Matching a required density within crystals of space group P-62m that contain silicon

The density of 12 crystals of space group P-62m that contain silicon is calculated one candidate at a time, with PBEsol in VASP, until one reaches 11.744 g/cm³ within 0.400 g/cm³. Each candidate is listed with its known mean atomic mass:

| candidate | mean atomic mass (u) |
|---|---|
| Fe6SiGe2 | 56.5 |
| ScAuSi | 90.0 |
| NbReSi | 102.4 |
| Pt6Si2Sn | 149.5 |
| Fe6SiSn2 | 66.7 |
| TiMoSi | 57.3 |
| Y3SiF5 | 43.3 |
| Pt6Si2Ge | 144.4 |
| PdPtSi | 109.9 |
| PdIrSi | 108.9 |
| Zr3CuPd3Si2 | 79.2 |
| Pt6Si2Pb | 159.3 |

The choice is guided by earlier results for crystals of space group P-62m that contain silicon: a higher mean atomic mass usually comes with a higher density. PdIrSi is calculated first and gives 12.931 g/cm³. Too high. Next is a crystal with a lower mean atomic mass: NbReSi, at 102.4 u. It gives 11.591 g/cm³. This is within the tolerance, and the search stops at this crystal after two runs.